For ZrTi2WC4 (R-3m), the aim is to find the biaxial strain in the (0001) plane at which the volume per atom comes to 11.20 Å³ within 0.04 Å³. Calculations with MACE-MPA-0, carried out in MACE 0.3.16, settle the matter. The search is confined to the settings -3, -1.5, 0, +1.5 and +3 %, since these are the only ones at which a run can be made.

We begin at 0 %, where the calculation gives 10.97 Å³. It is known that stretching a crystal usually gives it more volume. With the current value too low, this fixes the side on which the search must continue, and the run with +3 % returned 11.40 Å³. A linear estimate from the last two results places the target at about +1.6 %, so the next run is made at +1.5 %, the closest setting available, and gives 11.18 Å³. The result falls within the tolerance of the target, and the search is complete after three runs.